Search among crystals that contain antimony for a target density

A crystal with a density of 3.7 g/cm³, to within 0.2 g/cm³, is to be found among 11 crystals that contain antimony. Each candidate is calculated in turn with PBE+D3(BJ) in VASP 6.6.1. Below, the mean atomic mass, already known for every candidate, is listed.

| candidate | structure | mean atomic mass (u) |
|---|---|---|
| GaAlSb2 | P-4m2 | 85 |
| GeSbSe | Pnna | 91 |
| WSbBr | P-6m2 | 129 |
| B6SbN5 | Amm2 | 21 |
| AlIn4SbP4 | I-4 | 73 |
| SbI3Cl8 | P-1 | 66 |
| MgSbSe3 | R-3 | 77 |
| Zn2SbBr | P3m1 | 83 |
| Sb4SeS | P-3m1 | 100 |
| MgSiSb2 | R3m | 74 |
| BiSbTe3 | P2/m | 143 |

A trend known from earlier results for crystals that contain antimony was used: a higher mean atomic mass mostly goes with a higher density.

The calculation for the first candidate, MgSbSe3, yields 4.9 g/cm³.

A crystal with a lower mean atomic mass is required, as the last value is too high. SbI3Cl8, whose mean atomic mass is 66 u, yields 3.4 g/cm³.

A straight line through the last two results puts the target at a mean atomic mass of about 68 u. Of the remaining candidates, AlIn4SbP4 comes closest (73 u), and it gives 4.7 g/cm³.

The search was stopped after three runs. A mean atomic mass between 66 u and 73 u is expected for the wanted crystal, as inferred from the results collected and from the rule followed in the search. None of the candidates left untried lies in that interval. Of the crystals computed, SbI3Cl8 came closest, with 3.4 g/cm³.